Calculations with r2SCAN+D3(BJ) in VASP were used to find the share of Se replaced by Te at which Nb2W2Se3S5 (Pm) attains a lattice parameter a of 5.73 Å, within 0.01 Å. Calculations can be performed only at the following settings: 0, 33.3, 66.7 and 100 %.

The first run, at 0 %, gave 5.70 Å. Since the first run, at the outermost setting, gave too low a value, only one direction was left open. Accordingly, 33.3 % was examined next, and 5.73 Å was obtained. This result is within the tolerance, so the search was concluded.